The pressure at which W3MoSe8 (Pmm2) attains a prescribed lattice parameter c

The lattice parameter c of W3MoSe8 (Pmm2) is to be brought to 5.579 Å, within 0.007 Å, by choosing the pressure. Calculations use GFN1-xTB in tblite 0.8.0. Only the settings 0, 1.5, 3 and 6 GPa are available for calculation.

The first run, at 0 GPa, gives 5.719 Å. The last result was too high. The relevant physical fact is that pressure usually shortens the lattice parameters. Accordingly, 3 GPa was chosen next. This run gave 5.646 Å. A linear estimate gives about 5.8 GPa. The nearest setting that can be used is 6 GPa. It gives 5.583 Å. This is within the tolerance. The search is complete.